Finding the thickness of a film with (100) faces that gives LaHS (P4/nmm) the wanted band gap

The question is simple to state: what thickness of a film with (100) faces gives LaHS (P4/nmm) a band gap of 1.194 eV, to within 0.100 eV? Calculations with r2SCAN in the unnamed code provide the answer. For this question, I am limited to 4.1, 8.1, 12.2 and 16.3 Å.

A run at 8.1 Å comes first, and it yields 1.660 eV.
The value so far is too high, but I do not yet know which way to go. A second run at 16.3 Å gives 0.863 eV.
Since the results at 8.1 Å and 16.3 Å fall on either side of the target, I go to 12.2 Å, between the two, and obtain 1.126 eV.
That is close enough to the target of 1.194 eV, and I stop after three runs.